Finding a given density among crystals of two elements

The aim is to identify, among 10 crystals of two elements, a crystal with a density of 7.243 g/cm³ within 0.100 g/cm³, calculating the density of one candidate after another with revPBE+D3(BJ) in VASP. Already known for all of them, the mean atomic mass is shown in the following table.

\begin{tabular}{lrr}
\hline
candidate & structure & mean atomic mass (u) \\
\hline
GaN & zinc blende & 41.87 \\
CuO & C2/c & 39.77 \\
TaN & P-62m & 97.48 \\
La2O3 & P-62m & 65.16 \\
RbBr & rock salt & 82.69 \\
In3As & Cu3Au type & 104.85 \\
InAs & rock salt & 94.87 \\
La2O3 & P-3m1 & 65.16 \\
SnO2 & R-3m & 50.24 \\
CrF2 & CdI2 type & 30.00 \\
\hline
\end{tabular}

Within crystals of two elements, previous results suggest that a higher mean atomic mass usually comes with a higher density, so the mean atomic mass serves as a guide.

The first candidate is CrF2, with a calculated density of 3.910 g/cm³.

The value is too low, which points to a higher mean atomic mass. The next choice, La2O3 (P-62m) at 65.16 u, yields 4.758 g/cm³.

Since the result lies below the target, the next candidate should have a higher mean atomic mass. The crystal RbBr, with 82.69 u, gives 3.257 g/cm³.

Contrary to the rule of thumb, RbBr took the result further from the target, which shows that the mean atomic mass does not decide the matter alone. The search goes on. To bring the result up, a crystal with a higher mean atomic mass is needed, and In3As, with a mean atomic mass of 104.85 u, gives 7.306 g/cm³.

The target of 7.243 g/cm³ is met by In3As, at 7.306 g/cm³, after four runs in total.